## Tuning the lattice parameter a of FeRh (CsCl type) by share of Fe replaced by Mn

At which share of Fe replaced by Mn does the lattice parameter a of FeRh (CsCl type) come to 3.016 Å, within 0.001 Å? We answer this with calculations using PBE in Quantum ESPRESSO. The setup permits runs at 0, 6.25, 12.5 and 25 %. No intermediate or further settings enter the calculation.

At 25 %, the first calculation yields 3.026 Å. The first run uses the outermost setting and returns a value that is too high, so every remaining candidate lies on one side of it. The next run uses 12.5 % and gives 3.019 Å. A straight line through the last two runs reaches the target at about 7.1 %. The nearest available setting is 6.25 %, and it gives 3.016 Å. This is close enough to the target of 3.016 Å, and the protocol ends after three runs.